At which strain along [11-20] under uniaxial stress does the volume per atom of HgS (P6_3mc) reach 25.338 Å³, within 0.010 Å³? PBEsol calculations in Quantum ESPRESSO 7.5 answer this. Calculations are available only at the following settings: -2, -1, 0, +1 and +2 %.

The search begins at +2 %, with a result of 25.591 Å³. Because stretching a crystal usually gives it more volume and the value so far is too high, +1 % is the setting to try next. It gives 25.533 Å³. The last two runs, joined by a straight line, meet the target at about -2.4 %. The run at -2 %, the nearest available, gives 25.338 Å³. The value falls inside the tolerance around the target, 25.338 Å³, and the search ends.